## Finding the strain along [010] under uniaxial stress that gives SiSn (Pmma) a target minimum optical phonon frequency

We look for the strain along [010] under uniaxial stress at which SiSn (Pmma) has a minimum optical phonon frequency of 20.3 cm⁻¹, within 0.5 cm⁻¹, using GFN1-xTB calculations in tblite. Calculations are available only at the following settings: -3, -2, -1 and 0 %.

Starting at −2 %, the run gives 16.5 cm⁻¹. This is too low, and one run does not show which way to go. A second run at 0 % gives 20.1 cm⁻¹. The run at 0 % gives 20.1 cm⁻¹, which meets the target. That ends the search after two runs.